## Selecting one of the films with (010) faces that contain sulfur by its work function

The search covered 9 films with (010) faces that contain sulfur, and the aim was a work function of 3.96 eV, within 0.05 eV. The work function was obtained for each candidate in turn with PBEsol in the unnamed code. Earlier calculations had already given the mean nearest-neighbour distance for every candidate. These values are collected below.

| candidate | crystal structure | film | mean nearest-neighbour distance (Å) |
|---|---|---|---|
| Cu2GeS3(010) | Imm2 | 16.5 Å | 2.216 |
| Ti2Ru2SO7(010) | – | 13 Å, S at the surface | 1.927 |
| PdSeS(010) | Pca2_1 | 17.6 Å | 2.269 |
| Ba3IrSO5(010) | – | 12 Å, S at the surface | 2.151 |
| PdSnS(010) | Pca2_1 | 6.1 Å | 2.397 |
| Co3Te4S2(010) | – | 9 Å, S at the surface | 2.365 |
| Sc6As2S(010) | C2/m | 7.4 Å | 2.586 |
| Bi2Sb2Te5S(010) | Cm | 6.4 Å | 2.796 |
| Hf2V2SO7(010) | – | 13 Å, S at the surface | 1.979 |

The selection was guided by earlier results for films with (010) faces that contain sulfur, in which the work function was mostly smaller where the mean nearest-neighbour distance was larger.

The search began with Ti2Ru2SO7(010), which gave 5.21 eV.

The result exceeded the target, and a candidate with a larger mean nearest-neighbour distance was chosen, PdSnS(010) at 2.397 Å. This gave 3.94 eV.

With this, the crystal in question had been found, and the search concluded.